Which of 12 crystals that contain calcium has a maximum atomic spin moment of 4.51 μB, within 0.10 μB? Candidates are run in turn with PBE+U in VASP.

The volume per atom of each candidate is known from earlier calculations and is listed below.

<table>
<tr><th>candidate</th><th>volume per atom (Å³)</th></tr>
<tr><td>Ca2GdIn2P4 (Pnnm)</td><td>24.10</td></tr>
<tr><td>CaMn2O3 (P2_1/m)</td><td>14.53</td></tr>
<tr><td>CaMnSiO5 (C2/c)</td><td>11.33</td></tr>
<tr><td>SrCa2V2O7 (Cmcm)</td><td>12.34</td></tr>
<tr><td>CaVCo3O8 (R-3m)</td><td>11.78</td></tr>
<tr><td>CaFe2Si2O8 (P-3c1)</td><td>14.09</td></tr>
<tr><td>Ca2FeCoO5 (Cc)</td><td>12.58</td></tr>
<tr><td>CaMn2As2O8 (R-3)</td><td>12.10</td></tr>
<tr><td>Ca2NbCrO6 (P2_1/m)</td><td>12.00</td></tr>
<tr><td>Ca2VWO6 (P2_1/c)</td><td>12.27</td></tr>
<tr><td>Ca2Mn3O5 (Cmmm)</td><td>13.55</td></tr>
<tr><td>CaCoF5 (C2/c)</td><td>14.60</td></tr>
</table>

For crystals that contain calcium, earlier results link a larger volume per atom to a mostly larger maximum atomic spin moment. The next candidate is chosen on that basis. CaMnSiO5 is calculated first and gives 3.08 μB. The value falls short of the target. Next is Ca2Mn3O5, which has a larger volume per atom (13.55 Å³). Result: 4.48 μB. The value agrees with 4.51 μB within tolerance, which identifies this crystal as the one being searched for.